**Search over pressure for a target volume per atom of Sc3AlGa2N6 (Cm)**

Goal: a volume per atom of 11.998 Å³ (tolerance 0.050 Å³) for Sc3AlGa2N6 (Cm), by adjusting the pressure. Method: r2SCAN in the unnamed plane-wave code. In this setup, runs are possible only at 0, 4, 8, 12 and 16 GPa.

I started at 0 GPa and obtained 12.324 Å³.

So far the result is too high. It is known that pressure lowers the volume per atom. On that basis I continued with 4 GPa, which gave 11.999 Å³. The result lies within the tolerance of the target, so no further runs are needed.